The question here concerns InN (zinc blende): what thickness of a film with (110) faces brings its minimum direct gap to 1.18 eV, give or take 0.04 eV? Calculations with PBE, carried out in VASP, provide the answer. For this question we are restricted to runs at 3.6, 7.1, 10.7 and 14.3 Å.

A first calculation at 10.7 Å returns 0.43 eV. This is too low, and a single run does not tell us which way to move, so a second run is made at 14.3 Å. It gives 0.30 eV.

The direction proved wrong, so we go to the other side, to 7.1 Å, where the result is 0.67 eV. Since the value moved toward the target but fell short, we go on to 3.6 Å and obtain 1.19 eV. The result is close enough to the target value of 1.18 eV to fall within the tolerance, and the search is complete after four runs.